Question: which of 14 crystals of four elements has a formation energy of −0.703 eV/atom, within 0.100 eV/atom? The formation energy is calculated for one candidate at a time with SevenNet-0 in SevenNet 0.13.0. Already available for all candidates is the mean atomic mass, shown below.

| candidate | mean atomic mass (u) |
|---|---|
| YSc2AlO6 (P-6m2) | 30 |
| CaZrAl2Se6 (I-42m) | 66 |
| La2AlGaO6 (R-3) | 47 |
| TaWMoAs3 (P3m1) | 114 |
| InNiCuSb (P2_1) | 90 |
| CaAs2H4O8 (P-1) | 21 |
| Ca2MgAsN (P4/mmm) | 39 |
| Zn2Cd2SeS3 (P3m1) | 66 |
| Ti2TaCo8W (R3m) | 78 |
| Li2NbOsO6 (R3) | 39 |
| MnNi5PdPt (Pmmm) | 81 |
| Na2CuGe2O6 (P2_1/c) | 32 |
| SrLa2Hf3O9 (P-3m1) | 70 |
| Hf3Co3Si2Ge (P-62m) | 93 |

For crystals of four elements, earlier results link a higher mean atomic mass to a higher formation energy in most cases. The choice of candidates follows that trend.

The first candidate is Li2NbOsO6, and its formation energy comes out as −1.924 eV/atom.

With the result too low, the search moves to CaZrAl2Se6, whose mean atomic mass is 66 u, a higher value. It yields −0.905 eV/atom.

Linear estimate from the last two results: a mean atomic mass of about 71 u. The closest candidate left is SrLa2Hf3O9, at 70 u, which yields −3.250 eV/atom.

The result for SrLa2Hf3O9 moved away from the target, against the rule of thumb, so mean atomic mass is not all that counts. The search continues. With the result too low, the search moves to TaWMoAs3, whose mean atomic mass is 114 u, a higher value. It yields −0.209 eV/atom.

With the result too high, the search moves to Hf3Co3Si2Ge, whose mean atomic mass is 93 u, a lower value. It yields −0.763 eV/atom.

Since this crystal fits, the search stops after five runs.